Among 11 crystals that contain niobium, we seek one with a volume per atom of 11.56 Å³ within 0.30 Å³. The volume per atom is calculated for one candidate at a time with PBE in VASP 6.6.1. For every candidate, the mean atomic mass is available beforehand and is summarized in the table.

\begin{tabular}{lrr}
\hline
candidate & structure & mean atomic mass (u) \\
\hline
CsSrNbWO6 & F-43m & 59.33 \\
HfTaNbN3 & Imm2 & 82.39 \\
TaNb2P3 & Amm2 & 76.61 \\
KSrNb2O6 & P4/mmm & 40.85 \\
Nb2W & CdI2 type & 123.22 \\
NbSiSnC & P3m1 & 62.93 \\
NaLiNbO2 & Cm & 30.97 \\
Nb4C3N & Fmm2 & 52.71 \\
ZrNb3N4 & R-3m & 53.25 \\
Ti4NbN5 & C2/m & 35.44 \\
NbRuSb & half-Heusler & 105.25 \\
\hline
\end{tabular}

For crystals that contain niobium, prior data suggest that the mean atomic mass and the volume per atom rise together: a higher mean atomic mass mostly coincides with a larger volume per atom. This relation is used to guide the search.

For the first candidate, TaNb2P3, the calculation yields 15.98 Å³. The value lies above the target. The next candidate, Ti4NbN5, has a lower mean atomic mass of 35.44 u and gives 9.84 Å³. The linear estimate based on the preceding two results gives a mean atomic mass of roughly 46.97 u. We therefore calculate Nb4C3N (52.71 u), the closest remaining candidate, and obtain 11.42 Å³. This identifies the crystal sought, and no further candidates need to be examined.